The aim here is to find the strain along [1-100] under uniaxial stress that gives MoP (P6_3/mmc) a density of 7.563 g/cm³ within 0.010 g/cm³. All calculations were done with PBEsol in the unnamed plane-wave code. Only -3, -1.5, 0, +1.5 and +3 % can be used as settings.

I started at 0 %, which gives 7.455 g/cm³.

The value so far is too low. Since stretching a crystal usually lowers its density, I moved to -3 %, which gave 7.566 g/cm³.

This falls within the tolerance, which ends the search after two runs.